Candidates from a set of 12 crystals that contain zinc are calculated in turn, with r2SCAN in the unnamed code, until one has a band gap within 0.1 eV of 1.3 eV. The formation energy of each candidate is known from earlier calculations and is listed below.

| candidate | structure | formation energy (eV/atom) |
|---|---|---|
| ZnCd2Te3 | Cmc2_1 | −0.5605 |
| ZnHg3Se4 | Cm | −0.3807 |
| ZnBeSe2 | Pmc2_1 | −0.8701 |
| ZnBiAsSe | R3m | −0.3257 |
| Zn5HgSe2S4 | P3m1 | −0.8032 |
| Ac2ZnGe | Heusler | −0.4625 |
| Mg3ZnSe2S2 | C2 | −1.3911 |
| KLaZnH6 | P3m1 | −0.3352 |
| La2TiZnO6 | Fm-3m | −3.1846 |
| ZnSnO3 | R3c | −1.7432 |
| ZnCdSi2Bi4 | I-4 | 0.2053 |
| MgZn5Te5S | P3m1 | −0.6585 |

Earlier results for crystals that contain zinc show that those with a higher formation energy mostly have a smaller band gap. This guides the choice.

1. Starting with Mg3ZnSe2S2, the result is 3.2 eV.
2. This is too high, so a crystal with a higher formation energy is next: ZnCdSi2Bi4, with 0.2053 eV/atom. It gives 0.0 eV.
3. The last two results, taken on a straight line, point to a formation energy near −0.4432 eV/atom. The next candidate is therefore Ac2ZnGe, at −0.4625 eV/atom, which gives 0.0 eV.
4. Since the value is too low, the search moves to a lower formation energy. ZnBeSe2, with −0.8701 eV/atom, gives 3.0 eV.
5. By a linear estimate from the last two results, the target corresponds to a formation energy near −0.6391 eV/atom. MgZn5Te5S, with −0.6585 eV/atom, is the closest remaining candidate and gives 1.1 eV.
6. This is too low, so a crystal with a lower formation energy is next: Zn5HgSe2S4, with −0.8032 eV/atom. It gives 1.3 eV.

The search is complete. This crystal is the one that was looked for.